At which biaxial strain in the (0001) plane does the minimum direct gap of Ga2In2Se3S (P3m1) reach 1.69 eV, within 0.04 eV? Calculations with HSE06 in VASP can answer this. These calculations start from structures that were already relaxed with PBE+D3(BJ). Runs were possible at a fixed set of settings only. These were -3, -2, -1 and 0 %.

We start at 0 %. The result is 1.40 eV.

The first run sat at one end of the range of settings, and its value was too low. That leaves only settings on one side. The next run uses −1 %. It gives 1.59 eV.

We keep going the same way, to −2 %. That gives 1.80 eV.

So the search stops here. The results for −2 % and −1 %, which are neighbours, enclose 1.69 eV. Still, neither is within the tolerance. The closer result belongs to −1 %: 1.59 eV. A straight line between the two would meet the target at about −1.5 %.